## Finding the strain along [0001] under uniaxial stress that gives Al3AsP2 (P3m1) the wanted volume per atom

We looked for the strain along [0001] under uniaxial stress at which the volume per atom of Al3AsP2 (P3m1) comes to 21.18 Å³, give or take 0.02 Å³. All runs were done with GFN1-xTB in tblite 0.8.0. The available runs cover -3.6, -2.4, -1.2 and 0 %, and nothing in between or beyond.

At 0 %, the first result is 21.46 Å³. So far the result is too high. We know that stretching a crystal usually gives it more volume, so the search moves to -1.2 %. That run gives 21.32 Å³. A straight line through the last two runs reaches the target at about -2.4 %. The nearest available setting is -2.4 %, which gives 21.18 Å³. That result is within the tolerance, which ends the search.